## Reaching a target mean nearest-neighbour distance in Ga2S3 (Cc) by adjusting the share of Ga replaced by In

The question is at which share of Ga replaced by In the mean nearest-neighbour distance of Ga2S3 (Cc) reaches 2.34 Å, within 0.01 Å. Calculations with HSE06 in VASP 6.6.1 are used to answer it. No settings other than 0, 25, 50, 75 and 100 % can be run.

At 0 %, the first calculation gives 2.25 Å. The first run used an extreme setting, and its value was too low. Only settings on one side therefore remain. The next run uses 50 %. It gives 2.29 Å.

The value moved toward the target but did not reach it. A run further along, at 75 %, gives 2.34 Å. This lies within the tolerance of the target, and the search ends.